For BaTiO3 (Amm2), the biaxial strain in the (010) plane is adjusted until the calculated mean nearest-neighbour distance lies within 0.001 Å of 2.053 Å. All runs use MACE-MPA-0 in MACE 0.3.16. Only the settings -4.5, -3, -1.5 and 0 % can be computed.

At 0 % the calculation yields 2.070 Å. The setting -3 % is chosen next, since the value so far is too high and stretching a crystal usually moves its atoms apart. The calculation at -3 % gives 2.053 Å. With this result the target of 2.053 Å is reached within the tolerance, and the search stops.